At what strain along [0001] under uniaxial stress does Ti4WC5 (R-3m) reach a mean nearest-neighbour distance of 2.167 Å, within 0.001 Å? I worked it out with PET-OMat-S calculations in UPET. My runs are limited to 0, +1.2, +2.4 and +3.6 %, with nothing in between.

My first run was at 0 %, which gives 2.164 Å. At this point the value is too low. Since stretching a crystal usually moves its atoms apart, I moved to +2.4 %, which gave 2.171 Å. From a linear estimate on the last two runs, the target should be at about +1.0 %. I went with +1.2 %, the nearest option, and it gives 2.167 Å. That falls inside the tolerance, and the search took three runs in total.